**Matching a required minimum direct gap within a set of crystals that contain phosphorus**

Using VASP at the rSCAN level, I search 10 crystals that contain phosphorus for a minimum direct gap of 0.561 eV, with a tolerance of 0.060 eV, calculating one candidate at a time. Before these calculations, I relaxed the crystal structures with a different method, PBE.

I use the known mean atomic mass of the candidates, given below, to guide the search.

```
candidate	mean atomic mass (u)
GaIn3As2P2 (Cm)	78.2
Y4PClO4 (P2/m)	48.6
Al3PN2 (Cmc2_1)	23.3
AlIn4AsP4 (Imm2)	68.5
Al3InP4 (P3m1)	40.0
AlGa2Sb2P (Imm2)	73.5
Al6Sb2As3P (P3m1)	55.1
Li2PdP2O7 (Imma)	24.5
AlGa2P2N (Cm)	40.4
Al2Ga6P7N (Pm)	43.9
```

In earlier results for crystals that contain phosphorus, candidates with a higher mean atomic mass mostly showed a smaller minimum direct gap. I choose the next candidate accordingly.

1. For the first candidate, AlIn4AsP4, the calculation gives 0.978 eV.
2. The value lies above the target, so I select GaIn3As2P2, with a higher mean atomic mass of 78.2 u. I find 0.168 eV.
3. A straight line through the last two results puts the target at a mean atomic mass of about 73.5 u. Of the remaining candidates, AlGa2Sb2P (73.5 u) comes closest and gives 0.452 eV.

I conclude the search after three runs without finding the wanted crystal. The search rule, together with the computed values, places the required mean atomic mass between 68.5 u and 73.5 u, and none of the candidates not yet tried lies there. Of all results, the value for AlGa2Sb2P, 0.452 eV, came closest.